Target for Tl3PBr6 (Fm-3m): a mean nearest-neighbour distance of 2.877 Å, within 0.003 Å. I change the pressure and calculate each setting with PET-OMat-S in UPET 0.3.1. My runs have to be done at one of 0, 0.5, 1 and 1.5 GPa.

Run 1 at 0 GPa: 2.913 Å. Result is too high. From physics, pressure usually brings the atoms closer together. Next I ran 0.5 GPa, and it gave 2.894 Å. Drawing a straight line through the last two points puts the target near 0.95 GPa. At 1 GPa, the nearest available, the result is 2.877 Å. This is within tolerance, so the search ends after three runs.

Here are all the runs described above, in the order I made them.

| pressure (GPa) | mean nearest-neighbour distance (Å) |
|---|---|
| 0 | 2.913 |
| 0.5 | 2.894 |
| 1 | 2.877 |